The target was a strain normal to the plane of 0.801 % for Ba2TaBiO6 (C2/m), with a tolerance of 0.100 %, and the setting to find was the biaxial strain in the (001) plane. All runs used PBEsol in Quantum ESPRESSO. The set of settings open to calculation was -1, -0.5, +0.5 and +1 %, and nothing else.

Starting at +1 %, I got -0.976 %.

With the result too low, I used the fact that a crystal that is stretched in a plane usually gets thinner across it to pick the side of the next step. -0.5 % gave 0.500 %.

A straight line through the last two runs reached the target at about -0.81 %. The nearest available setting was -1 %, which gave 1.007 %.

The search ended without a match. 0.801 % lay between the results for the neighbouring settings -1 % and -0.5 %, yet both missed it by more than the tolerance. I reported -1 %, which gave 1.007 %, as the closest. Linear interpolation between the two put the target at roughly -0.80 %.